The aim here is to find the pressure that gives Sc4S3O3 (P2/m) a lattice parameter c of 7.2574 Å, within 0.0400 Å. I ran the calculations with r2SCAN+D3(BJ) in the unnamed plane-wave code. The available settings are 0, 4, 8, 12 and 16 GPa. No runs are possible between or beyond these values.

The first run, at 8 GPa, gave 7.3863 Å. The value so far is too high. Since pressure usually shortens the lattice parameters, I moved to 12 GPa, which gave 7.3233 Å. Drawing a straight line through the last two results, I expected the target near 16.2 GPa. The closest setting I could use was 16 GPa, which gave 7.1399 Å. This search ended without a match. 12 GPa and 16 GPa are next to each other among the available settings, and their results enclose 7.2574 Å, yet both fall outside the tolerance. I record 12 GPa as the closest, with 7.3233 Å. Interpolating linearly between them puts the target at about 13.4 GPa.